The electronic permittivity of ZrS2 (CdI2 type) is to reach 9.940, within 0.020, by choice of the biaxial strain in the (0001) plane. Runs use PBE+D3(BJ) in VASP 6.6.1. The available settings are limited to 0, +0.5, +1 and +1.5 %.

At 0 % the result is 10.127. Run one, at the limit of the range, gave too high a value, which leaves the settings on one side. Of these, +0.5 % is next and yields 9.951. This meets the target within the tolerance. The search ends after two runs.